Using PBE in GPAW with local orbitals, the minimum direct gap is calculated for one candidate after another, in order to find which of 9 crystals of three elements reaches 4.21 eV within 0.09 eV. The mean atomic mass is known for every candidate and is given in the following table.

```
candidate  structure  mean atomic mass (u)
ZnCdSe2         P3m1                  83.9
Mg2TeS        P4/mmm                  52.1
Pb4Te3Se        P3m1                 161.3
KHgBr3           R3c                  95.9
GaInS2          I222                  62.2
MgSiO3          C2/m                  20.1
ZnCd3S4        P-43m                  66.4
CaMg2Bi2       P-3m1                 101.3
Rb2TeCl6       Fm-3m                  56.8
```

The choice is guided by earlier results for crystals of three elements: where the mean atomic mass is higher, the minimum direct gap mostly takes a smaller value. Starting with CaMg2Bi2, the calculated minimum direct gap is 0.41 eV. To raise the result, the search moves to a lower mean atomic mass: MgSiO3, with 20.1 u, gives 4.24 eV. This crystal therefore satisfies the condition, and the search ends after two runs.